We search 11 crystals that contain cobalt for a longitudinal speed of sound of 4.272 km/s within 0.030 km/s, computing one candidate at a time with EAM in LAMMPS 22 Jul 2025. The table gives the mean atomic mass, already known, for every candidate.

```
candidate            mean atomic mass (u)
Fe4CoPt5 (P4/mmm)                     126
Co2AgPd (P2/m)                         83
Co2NiPt (R3m)                          93
FeCoPt2 (R-3m)                        126
Al7Co2Ni2Cu4 (P3m1)                    45
Ta8CoNi3 (P422)                       140
CoNi2Pd (P4/mmm)                       71
CoNiPt (Imm2)                         104
CoNiPdPt (P4mm)                       105
FeCoNiCu (Pmn2_1)                      59
Co2NiPt12 (I4/m)                      168
```

Past results for crystals that contain cobalt guide the search. In these crystals a higher mean atomic mass mostly means a lower longitudinal speed of sound.

1. The first candidate is CoNiPdPt, and its longitudinal speed of sound comes out as 4.524 km/s.
2. Since the value exceeds the target, Fe4CoPt5 comes next, with a higher mean atomic mass of 126 u. It gives 4.270 km/s.

That matches the target of 4.272 km/s, and the search ends after two runs.